We want to find the biaxial strain in the (001) plane at which Ga4SbAsP2 (Cm) has a volume per atom of 23.02 Å³, give or take 0.07 Å³. To do so, we run calculations with PET-OMAD-S in UPET 0.3.1. It helps to keep in mind that the calculations cover just -2.4, -1.2, 0, +1.2 and +2.4 %, and nothing beyond these settings.

Starting at 0 %, the calculation returns 22.66 Å³.

It is known that stretching a crystal usually gives it more volume. Because the result obtained so far is too low, the next run uses +1.2 %, and it yields 23.00 Å³. With this, the target of 23.02 Å³ is met within the tolerance, and no further runs are needed.